## Which of the crystals of three elements has the wanted formation energy

We're looking among 12 crystals of three elements for one with a formation energy of −0.3740 eV/atom, give or take 0.0500 eV/atom. Each candidate is calculated with MACE-MPA-0 in MACE, one after the other.

We can start from what earlier calculations tell us, namely the mean nearest-neighbour distance of each candidate:

| candidate | structure | mean nearest-neighbour distance (Å) |
|---|---|---|
| PdPtSi | P-62m | 2.45 |
| HfWSi4 | Cmmm | 2.67 |
| ZnSiS3 | R3c | 2.29 |
| Ti3VSi4 | Pmmm | 2.57 |
| Sn3PbO8 | Cmmm | 2.10 |
| HgPbS2 | R-3m | 2.85 |
| ZrRu2N3 | Immm | 2.13 |
| Ga2BiAs | P-4m2 | 2.59 |
| NbMoC | P4/nmm | 2.11 |
| TiMoN | I4_1md | 2.07 |
| Pt8Si7Ge | Pm | 2.43 |
| Zr5VN6 | C2/m | 2.24 |

Among crystals of three elements, a larger mean nearest-neighbour distance has mostly gone with a higher formation energy in earlier results, so we can use the mean nearest-neighbour distance as a guide.

The first candidate is TiMoN, which gives −0.8823 eV/atom.

We're under the target, so the next candidate should have a larger mean nearest-neighbour distance. ZnSiS3 has 2.29 Å, and it comes out at −0.3771 eV/atom.

That is within the tolerance, so this crystal is the one we were looking for, found after two runs.